Calculations with PET-OMat-S in UPET 0.3.1 serve to locate the strain along [001] under uniaxial stress at which ZrHf3N4 (C2/m) reaches a volume per atom of 11.80 Å³, within 0.01 Å³. Runs are possible at -2, -1, 0, +1 and +2 % only, so the answer has to be one of these settings.

The first run, at 0 %, gives 11.77 Å³.

It is known that stretching a crystal usually gives it more volume. With the current value too low, this points to +1 %, and the result there is 11.82 Å³. Between 0 % and +1 %, two neighbouring settings, the result passes through 11.80 Å³, but neither one lies within the tolerance. The nearest result is 11.82 Å³ for +1 %. A straight line between them would reach the target at roughly +0.6 %.